### Searching among crystals that contain caesium for a chosen effective hole mass

Suppose we need a crystal with an effective hole mass of 1.469 mₑ, within 0.050 mₑ, and we have 11 crystals that contain caesium to choose from. The effective hole mass is calculated with PBEsol in GPAW, one candidate at a time. The table below lists the band gap of all candidates, taken from calculations done earlier.

```
candidate	band gap (eV)
Cs2SnPbBr2Cl4 (I4/mmm)	0.79
CsCd4P3 (P4/mmm)	0.45
CsRbK2Se6 (Cm)	0.68
CsAu3O2 (P-3m1)	1.68
Cs2SiCl3F3 (Fmm2)	4.64
CsRbBa2I6 (Pmn2_1)	3.57
CsKScAgCl6 (P4/nmm)	3.09
Cs2Pb2Br3Cl3 (R-3m)	1.55
Cs2Ge2BrCl5 (Cmmm)	0.46
CsAu (CsCl type)	0.74
CsInCl4 (R-3m)	1.31
```

For crystals that contain caesium, earlier results suggest that a larger band gap usually goes together with a larger effective hole mass. This gives us a useful hint about which candidate to try next.

We begin with Cs2Ge2BrCl5, whose effective hole mass comes out as 0.055 mₑ. To bring the value up toward the target, we pick a crystal with a larger band gap, namely CsAu3O2 with 1.68 eV. It yields 0.476 mₑ. Estimate by straight line: band gap ≈ 4.56 eV. Next Cs2SiCl3F3 (4.64 eV): 1.449 mₑ. So this is the crystal we were looking for, with a result close enough to 1.469 mₑ. The search took three runs.